Runs with PBE in SIESTA are used to find the strain along [001] under uniaxial stress at which Al2AsP (P-4m2) reaches a transverse strain of -0.5 %. A deviation of up to 0.1 % is accepted. Calculations are available only at -3, -1.5, +1.5 and +3 %.

The starting point is -1.5 %. There the value is 0.5 %. A result that is too high calls for a change of setting. The change is chosen because a crystal that is stretched in one direction usually shrinks across it. +3 % is taken next. It yields -0.9 %. The straight line through the last two points gives +1.7 %. The nearest possible setting is +1.5 %. There the value is -0.5 %. The result matches the target of -0.5 % within the tolerance. No further run is needed.